Which of these 12 crystals of space group Pmm2 reaches a formation energy of −2.25 eV/atom, within 0.10 eV/atom? Candidates are calculated singly with SevenNet-l3i5 in SevenNet 0.13.0.

Start from mean nearest-neighbour distance, known for each candidate from earlier calculations.

```json
[
  {"candidate": "Ti2VWSi4", "mean nearest-neighbour distance (Å)": 2.5659},
  {"candidate": "TaAlPb2O6", "mean nearest-neighbour distance (Å)": 2.1078},
  {"candidate": "Hf2TiCrN4", "mean nearest-neighbour distance (Å)": 2.1388},
  {"candidate": "BaCaTi2O6", "mean nearest-neighbour distance (Å)": 2.0312},
  {"candidate": "SnPbBi2O6", "mean nearest-neighbour distance (Å)": 2.1624},
  {"candidate": "Zr3SiO8", "mean nearest-neighbour distance (Å)": 1.9260},
  {"candidate": "AlGaIn2Sb4", "mean nearest-neighbour distance (Å)": 2.7458},
  {"candidate": "AgIrW2", "mean nearest-neighbour distance (Å)": 2.7637},
  {"candidate": "Zn2Be2TeSe3", "mean nearest-neighbour distance (Å)": 2.3549},
  {"candidate": "Zr2HfVN4", "mean nearest-neighbour distance (Å)": 2.1911},
  {"candidate": "Co3RhRu4", "mean nearest-neighbour distance (Å)": 2.5887},
  {"candidate": "Cd4Te3S", "mean nearest-neighbour distance (Å)": 2.7289}
]
```

Earlier results for crystals of space group Pmm2 show mean nearest-neighbour distance and formation energy mostly rising together: a larger mean nearest-neighbour distance, a higher formation energy. The next candidate is chosen accordingly.

The first candidate is Zr2HfVN4, with a formation energy of −1.51 eV/atom.

To bring the value down, we choose a smaller mean nearest-neighbour distance. Zr3SiO8 has 1.9260 Å and gives −2.95 eV/atom.

A linear estimate places the target at about 2.0549 Å in mean nearest-neighbour distance. Of the remaining crystals, BaCaTi2O6 (2.0312 Å) is nearest. Result: −3.08 eV/atom.

With BaCaTi2O6, the result departs from the target despite the rule of thumb. Mean nearest-neighbour distance is therefore not everything, and we proceed. Since the value is too low, SnPbBi2O6 follows, its mean nearest-neighbour distance being larger at 2.1624 Å. It yields −1.15 eV/atom.

By a straight line through the last two points, the target needs a mean nearest-neighbour distance near 2.0876 Å. TaAlPb2O6, with 2.1078 Å, is closest among the rest and yields −2.20 eV/atom.

This crystal meets the tolerance and ends the search.